With r2SCAN in the unnamed plane-wave code, 8 indium-doped crystals that contain sulfur are calculated one at a time until a substitution energy within 0.1 eV of 1.9 eV is found.

The change in volume per atom of each candidate is known from earlier calculations and is listed below.

```
candidate    crystal structure                                                               defect  change in volume (%)
MgZn2S3                    R3m                                           In-doped, cell of 48 atoms                   1.9
Zn3Cd2Se4S                 R3m                                           In-doped, cell of 40 atoms                   1.0
CaSO4                     Cmcm                                           In-doped, cell of 48 atoms                   1.0
BaBBiS4                    P-1                                           In-doped, cell of 42 atoms                   1.2
Cd4TeS3                   R-3m                                           In-doped, cell of 32 atoms                   0.7
Cu2HgGeS4                I-42m  In-doped, +1.5% biaxial strain in the (001) plane, cell of 32 atoms                   0.4
MgZnCd2TeS3                 Pm                                           In-doped, cell of 32 atoms                   1.2
MgS                     P6_3mc                                           In-doped, cell of 32 atoms                   1.9
```

For indium-doped crystals that contain sulfur, previous results show that the substitution energy is mostly higher where the change in volume per atom is larger. The next candidate is chosen with this in mind.

The calculation of In-doped MgZnCd2TeS3, as first candidate, yields 1.3 eV. Below target. Next: In-doped MgZn2S3, larger change in volume per atom (1.9 %). Result: 1.9 eV. The crystal sought has thus been found, and the search is complete.